# Matching a target density in Mo (bcc) through the strain along [001] under uniaxial stress

To find the strain along [001] under uniaxial stress at which the density of Mo (bcc) comes to 10.16 g/cm³ (within 0.01 g/cm³), I ran r2SCAN+rVV10 calculations in VASP 6.6.1. As for the grid, it covers -2.4, -1.2, 0, +1.2 and +2.4 % and nothing in between, since no other settings could be run.

At 0 %, the first calculation comes out at 10.22 g/cm³. Given that stretching a crystal usually lowers its density and that the result is too high, +1.2 % is next. That run returned 10.15 g/cm³. That is within tolerance of the target, so the search stops here. To hit 10.16 g/cm³ exactly, interpolation between runs suggests about +1.03 %.